Which of 13 films that contain gold has a maximum atomic spin moment of 0.541 μB, within 0.060 μB? Calculations with PBE in VASP answer this, one candidate at a time.

As a starting point, the following table lists the density of states near the Fermi level for each candidate, as known from earlier calculations.

| candidate | crystal structure | film | DOS within 0.2 eV of the Fermi level (states/eV per atom) |
|---|---|---|---|
| CuAuPtRu(110) | Pmm2 | 6.7 Å | 1.16 |
| CoAu4(311) | – | 12 Å, Co at the surface | 0.90 |
| Co2Ni2AuPt(001) | – | 13 Å, Au at the surface | 1.31 |
| CoAuSe4(010) | P2_1/c | 12.0 Å | 0.57 |
| Ni2AgAu(010) | C2/m | 6.9 Å | 1.13 |
| Ni2Cu3Au(001) | – | 13 Å, Ni at the surface | 0.99 |
| VAu4(110) | I4/m | 9.2 Å | 0.87 |
| Ni2Au(100) | C2/m | 13.1 Å | 1.49 |
| NiAu(110) | P4/mmm | 8.3 Å | 1.42 |
| Ni2Au5Pd3(11-20) | – | 7 Å, Ni at the surface | 0.83 |
| NiAu2Pd(110) | P4/mmm | 4.1 Å | 1.31 |
| Ni3AuPt(100) | – | 8 Å, Au at the surface | 1.57 |
| ScMnAu4(010) | C2/m | 3.6 Å | 0.55 |

Earlier results for films that contain gold show that those with a higher density of states near the Fermi level mostly have a smaller maximum atomic spin moment. This guides the choice among the candidates.

1. The first candidate is Ni2AgAu(010), whose maximum atomic spin moment comes out as 0.629 μB.
2. The value is above the target, and the next candidate is therefore CuAuPtRu(110), whose density of states near the Fermi level of 1.16 states/eV per atom is higher. Its result is 0.804 μB.
3. The result for CuAuPtRu(110) has moved away from the target, against the rule of thumb, so the density of states near the Fermi level cannot be all that counts. The search nevertheless goes on. To bring the result down, a crystal with a higher density of states near the Fermi level is chosen, namely NiAu2Pd(110) at 1.31 states/eV per atom, and it yields 0.756 μB.
4. As the last result is too high, we move to NiAu(110), whose density of states near the Fermi level is higher at 1.42 states/eV per atom, and obtain 0.504 μB.

With this value inside the tolerance, the crystal in question has been found.